# On the share of In replaced by Al at which InAs (zinc blende) attains a set longitudinal speed of sound

Target: a longitudinal speed of sound of 4.56 km/s for InAs (zinc blende), within 0.08 km/s, reached by adjusting the share of In replaced by Al. Each run is a PET-OMAD-S calculation in UPET 0.3.1. Calculations are possible at 0, 25, 50, 75 and 100 % and at no other setting.

At 75 %, the first result is 4.98 km/s.

The result exceeds the target. To learn the direction, a second run is made at 100 %. It gives 5.61 km/s.

A linear estimate from the last two runs puts the target near 58 %. The closest setting available is 50 %, which gives 4.55 km/s.

The target is reached within the tolerance, and the search is stopped.